## Screening crystals that contain nitrogen for a chosen band gap

Which of these 11 crystals that contain nitrogen has a band gap of 0.9 eV, within 0.1 eV? To answer that, the candidates were calculated one at a time with r2SCAN in VASP 6.6.1. The structures were not relaxed with the same method. That step had been done with PBEsol beforehand. The mean atomic mass of every candidate was known beforehand. Here it is:

```
candidate  structure  mean atomic mass (u)
Zr2Hf4C5N         Pm                  80.9
Al2B2PN3        P3m1                  18.6
HfTiN         Pmn2_1                  80.1
Mn3GaN         Pm-3m                  49.7
Zr3Ti2N5        Immm                  43.9
Y2Sc4GaN7       I4mm                  37.5
Y3AlGaN5          Cm                  43.3
Sc2GaN3        P-3m1                  33.6
HfNb3N4        Pm-3m                  64.2
YSc4GaN6        P4mm                  35.2
Sc2AlInN4     P4/mmm                  36.0
```

A helpful pattern from earlier work on crystals that contain nitrogen is that those with a higher mean atomic mass mostly have a smaller band gap. We can use that to decide which candidate to try.

Starting with Zr3Ti2N5, the calculated band gap is 0.0 eV.

The value is too low. Going to a lower mean atomic mass leads to Sc2GaN3 at 33.6 u, which gives 1.2 eV.

A straight line through the last two results puts the target at a mean atomic mass of about 36.2 u. Of the crystals left, Sc2AlInN4 comes nearest (36.0 u), and it gives 0.9 eV.

That is close enough to 0.9 eV, so the search stops with this crystal.